The target is a mean nearest-neighbour distance of 2.2077 Å (within 0.0002 Å) for Ti2Ta2NbC5 (R3m). Calculations with PBE in VASP 6.6.1 locate the required biaxial strain in the (10-10) plane. Within this study, simulations are restricted to -0.5, 0, +0.5 and +1 %.

At +0.5 %, the initial calculation yields 2.2073 Å. Because stretching a crystal usually moves its atoms apart, a result that is too low points to +1 % as the next setting. This run gives 2.2078 Å. This lies within the tolerance of the target, so the search ends after two runs. The interpolated setting for exactly 2.2077 Å is about +0.900 %.